## On the dependence of the effective hole mass of ScAlN2 (P3m1) on biaxial strain in the (0001) plane

At which biaxial strain in the (0001) plane does the effective hole mass of ScAlN2 (P3m1) reach 2.26 mₑ, within 0.09 mₑ? Calculations with LAK in VASP are used to answer this. Calculations are available at -4.5, -3, -1.5 and 0 % and at no other settings.

At −3 %, the starting point, the result is 1.76 mₑ. Too low as it stands, the result leaves open which direction to take, so a second calculation follows at −1.5 %. It yields 2.25 mₑ. With this result inside the tolerance, the search stops here, having taken two runs.